**Screening crystals of space group P3m1 for a target density**

I want to find which of the 12 crystals of space group P3m1 reaches a density of 3.3 g/cm³, within 0.1 g/cm³. To answer this I calculate one candidate at a time with PBEsol+D3 in GPAW.

Known values of the mean atomic mass for all candidates:

| candidate | mean atomic mass (u) |
|---|---|
| Al4Se3S | 47.11 |
| Ga6AsP5 | 54.01 |
| Al3AsP2 | 36.30 |
| GaInAsP | 72.61 |
| Al2GaAs2P | 50.75 |
| Al2Ga2AsN3 | 38.79 |
| Ga3InSe4 | 79.98 |
| Al2GaSb3 | 81.49 |
| Ga4Se3S | 68.48 |
| In4Se3S | 91.03 |
| AlGa3Sb4 | 90.40 |
| Ga3AlN4 | 36.52 |

Among crystals of space group P3m1, a higher mean atomic mass has mostly gone with a higher density in earlier results, so I chose the next candidate on that basis.

1. I began with Ga3InSe4. Its density comes out as 5.4 g/cm³.
2. That is too high, so the next candidate should have a lower mean atomic mass. I chose Al3AsP2, whose mean atomic mass is 36.30 u. It gives 2.9 g/cm³.
3. Linear estimate from the last two results: a mean atomic mass of about 43.29 u. Nearest remaining candidate: Al4Se3S, with 47.11 u. Result: 3.4 g/cm³.

This is the crystal I was looking for, so the search ends here.